## Search for a target mean nearest-neighbour distance in a set of crystals that contain silicon

This brief records a search among 8 crystals that contain silicon for a mean nearest-neighbour distance of 2.904 Å (tolerance 0.020 Å). Each candidate is calculated in turn with Quantum ESPRESSO 7.5 at the PW91 level.

Each candidate is listed below together with its known mean atomic mass.

| candidate | structure | mean atomic mass (u) |
|---|---|---|
| BaIn2Si2 | P4mm | 85 |
| SiC | R3m | 20 |
| SiC | NiAs type | 20 |
| TiTaSi2 | Pmmm | 71 |
| MgSiAs2 | I-42d | 51 |
| LaIrSi3 | I4mm | 83 |
| CoSi | P2_13 | 44 |
| Mo2Si3Ge | Amm2 | 58 |

For crystals that contain silicon, previous results indicate that the mean nearest-neighbour distance is mostly larger where the mean atomic mass is higher. The choice of candidates is guided accordingly.

The search starts with Mo2Si3Ge, and the result is 2.617 Å. The result is too low, so a crystal with a higher mean atomic mass is taken next: LaIrSi3, with a mean atomic mass of 83 u. It gives 2.551 Å. The result for LaIrSi3 moved away from the target, contrary to the rule of thumb, so mean atomic mass is not all that matters. The search continues. Being too low, the last result points to a higher mean atomic mass. BaIn2Si2, with 85 u, is calculated next and gives 2.892 Å. This is the crystal that was sought, and the search ends here.